Matching a wanted minimum direct gap within crystals of space group Cmmm

We search 9 crystals of space group Cmmm for a minimum direct gap of 2.963 eV, within 0.070 eV. Each candidate is calculated in turn with HSEsol in VASP 6.6.1. Before these calculations, the structures were relaxed with a different method, PBE. For all candidates, the mean atomic mass is known in advance. It is given below.

```json
[
  {"candidate": "HfSiO4", "mean atomic mass (u)": 45.10},
  {"candidate": "SnSiO4", "mean atomic mass (u)": 35.13},
  {"candidate": "GeSnO4", "mean atomic mass (u)": 42.56},
  {"candidate": "NaLaTi2O6", "mean atomic mass (u)": 35.36},
  {"candidate": "ScNbN2O", "mean atomic mass (u)": 36.38},
  {"candidate": "Cs4HBr2F", "mean atomic mass (u)": 88.93},
  {"candidate": "ZrSnO4", "mean atomic mass (u)": 45.66},
  {"candidate": "La2ScTaO7", "mean atomic mass (u)": 55.97},
  {"candidate": "TiSiO4", "mean atomic mass (u)": 23.32}
]
```

In earlier results for crystals of space group Cmmm, the mean atomic mass and the minimum direct gap mostly rise together. A higher mean atomic mass thus points to a larger minimum direct gap. This guides the choice.

The search begins with Cs4HBr2F, which gives a minimum direct gap of 4.316 eV. This lies above the target. We therefore try La2ScTaO7, whose mean atomic mass is lower, at 55.97 u. Its result is 4.175 eV. The value exceeds the target. A lower mean atomic mass is called for. TiSiO4 has 23.32 u and gives 2.538 eV. A linear estimate from the last two results points to a mean atomic mass near 31.80 u. The closest remaining candidate is SnSiO4 (35.13 u). Its result is 3.535 eV. The search aimed at 2.963 eV. From the results and the guiding rule, the mean atomic mass of the wanted crystal should fall between 23.32 u and 35.13 u. No untried candidate lies there. The value for TiSiO4, 2.538 eV, came closest. The search therefore ended without a result.